Among 12 crystals that contain copper, a crystal with a longitudinal speed of sound of 3.9 km/s, within 0.1 km/s, was sought. Candidates were calculated one after another with MACE-MPA-0 in MACE 0.3.16.

The following table lists the known mean atomic mass of each candidate.

| candidate | structure | mean atomic mass (u) |
|---|---|---|
| CuAuSnBi | P3m1 | 147.05 |
| AlCuSb2P2 | C2 | 66.00 |
| In3Cu3Sb2 | Pmm2 | 97.33 |
| Co2Cu | I4/mmm | 60.47 |
| Ni7Cu | Fm-3m | 59.30 |
| Cs2CuAgO2 | C2/m | 78.21 |
| Fe2NiCuPt4 | Pmma | 126.78 |
| AlCuRh | P3m1 | 64.48 |
| YCuTeO | P3m1 | 74.01 |
| CuBiTe2 | Pnma | 131.93 |
| HfCdCu2O4 | C2/m | 60.25 |
| In2CuGeO6 | P-6m2 | 46.18 |

Among crystals that contain copper, earlier results had shown that a higher mean atomic mass was mostly accompanied by a lower longitudinal speed of sound. I used this to choose the next candidate.

1. The calculation for In2CuGeO6, the first candidate, gave 5.6 km/s.
2. The value exceeded the target, and In3Cu3Sb2, whose mean atomic mass of 97.33 u was higher, was calculated next. It gave 3.0 km/s.
3. The last two results, joined by a straight line, pointed to a mean atomic mass of about 79.62 u. The nearest remaining candidate, Cs2CuAgO2 with 78.21 u, gave 2.4 km/s.
4. The result for Cs2CuAgO2 moved away from the target, against the rule of thumb, which showed that the mean atomic mass was not all that mattered. The search was continued. As the result lay below the target, Ni7Cu was taken next for its lower mean atomic mass of 59.30 u, and it gave 6.0 km/s.
5. A straight line through the last two results placed the target at a mean atomic mass of about 70.33 u. Of the remaining candidates, YCuTeO came nearest, with 74.01 u, and gave 3.9 km/s.

With this result the crystal being looked for had been found, after five runs.